Task: find the biaxial strain in the (11-20) plane at which the mean nearest-neighbour distance of InN (wurtzite) reaches 2.136 Å, within 0.001 Å. Calculations use PBEsol in VASP. The run grid is fixed at -3.6, -2.4, -1.2 and 0 %. Points between these settings cannot be run.

The first run is at 0 %. It gives 2.157 Å.

Current result: too high. From physics, stretching a crystal usually moves its atoms apart. So the search moves to −1.2 %. Result: 2.147 Å.

A linear estimate puts the target near −2.5 %. The run at −2.4 %, the nearest available, gives 2.140 Å.

By a straight line through the last two results, the target lies at about −3.1 %. Closest setting: −3.6 %. It gives 2.134 Å.

The target 2.136 Å sits between the results for −3.6 % and −2.4 %. These settings are neighbours, and no setting lies between them. Neither result is within the tolerance. Best result: 2.134 Å, from −3.6 %. Estimated crossing point on a straight line: about −3.2 %.